At which pressure does the band gap of Rb6BiAs (P4/mmm) come to 0.738 eV, within 0.040 eV? Runs with PBE+D3 in CP2K were made to find out. The set of settings was fixed in advance at 1.5, 3, 4.5 and 6 GPa, so runs could be made at these values only.

The run at 3 GPa came first and gave 0.615 eV.

The value was too low. With only one run, the direction was unknown, so a second run followed at 6 GPa, giving 1.038 eV.

A straight line through the last two runs reached the target at about 3.9 GPa. The nearest setting available, 4.5 GPa, gave 0.839 eV.

Between the neighbouring settings 3 GPa and 4.5 GPa the result passed through 0.738 eV, but no available setting came within the tolerance. The closest result, 0.839 eV, came from 4.5 GPa. A linear estimate put the crossing at about 3.8 GPa.

Each run described above appears below, in the order in which it was made.

| pressure (GPa) | band gap (eV) |
|---|---|
| 3 | 0.615 |
| 6 | 1.038 |
| 4.5 | 0.839 |